Search over pressure for a chosen electronic permittivity of LaAgO2 (P6_3/mmc)

Calculations with PBE in the unnamed code are used to find the pressure at which LaAgO2 (P6_3/mmc) has an electronic permittivity of 4.86, within 0.02. Runs are available only at the following settings: 0, 5, 10 and 20 GPa.

The initial run is made at 0 GPa and gives 4.74. With the first run at an end of the range and its value too low, only one direction is left to explore. The workflow continues with 10 GPa: 4.99. Drawing a straight line through the last two results puts the target near 4.8 GPa. The next run uses 5 GPa and gives 4.87. That lies within the tolerance, which ends the search.